# Choosing the pressure at which LuSc2AlO6 (P-6m2) attains a required density

For LuSc2AlO6 (P-6m2), which pressure gives a density of 5.44 g/cm³, within 0.01 g/cm³? We answer this with calculations in the unnamed plane-wave code, using r2SCAN. A run may be requested at 0, 1.5, 3 and 6 GPa, but not at any other setting.

The search starts at 0 GPa. The result there is 5.39 g/cm³.

So far the result is too low. Given that pressure raises the density, the setting on the side indicated is 1.5 GPa, and it yields 5.44 g/cm³.

Since this is close enough to 5.44 g/cm³, the search ends at this point.